We seek the thickness of a hydrogen-capped film with (0001) faces for which the minimum direct gap of C (P6_3/mmc) equals 2.28 eV within 0.02 eV. The calculations are done with PBEsol using ABINIT. The set of possible settings was limited to 6.2, 10.4, 14.6 and 18.7 Å.

At 10.4 Å, the calculation yields 2.46 eV. This is too high. One run does not show which direction to go, so a second run is made at 6.2 Å. It gives 2.62 eV.

That step led away from the target. So the next setting is 14.6 Å, in the opposite direction. The result is 2.35 eV. Moving further in the same direction, we run at 18.7 Å. It returns 2.28 eV. The result falls within the tolerance. In total, the search took four runs.